The aim is to find which of 11 crystals of space group P-3m1 has a band gap of 2.167 eV, to within 0.090 eV. The band gap is calculated for one candidate at a time with WC in GPAW. All structures used here had previously been relaxed with PBEsol. The mean atomic mass of each candidate is already known and is listed below.

| candidate | mean atomic mass (u) |
|---|---|
| CaMg2As2 | 47.7 |
| PdPtTe2 | 139.2 |
| Hf2TiN3 | 74.5 |
| MnZnTe2 | 93.9 |
| MgBe2N2 | 14.1 |
| Sr3HfNb2O9 | 51.4 |
| CaMg2Sb2 | 66.4 |
| CaMg2Bi2 | 101.3 |
| Be2CdN2 | 31.7 |
| Sr3SeS2 | 67.7 |
| Al2Ni9Ge | 54.6 |

Earlier results for crystals of space group P-3m1 show that those with a higher mean atomic mass mostly have a smaller band gap, which guides the choice of candidate.

1. The first calculation, for PdPtTe2, gives a band gap of 0.000 eV.
2. Since this lies below the target, the next candidate is Sr3SeS2, with a lower mean atomic mass of 67.7 u. It gives 2.138 eV.

The search is complete after two runs, as this is the crystal sought.